The task was to find the share of Sn replaced by Pb at which the lattice parameter c of Si4Ge3Sn4C5 (Pm) reached 12.515 Å, within 0.002 Å. This was determined with PBEsol calculations in the unnamed code. Only the settings 0, 25, 50, 75 and 100 % were available for runs.

The first run, at 75 %, gave 12.508 Å. The first value was below the target. A probe at 50 % was made next and yielded 12.423 Å.

Since the step had gone the wrong way, the next run was made at 100 %, giving 12.519 Å. Between the neighbouring settings 75 % and 100 % the result crossed 12.515 Å, but no available setting came within the tolerance. The best result was 12.519 Å, from 100 %. A linear estimate placed the crossing near 91 %.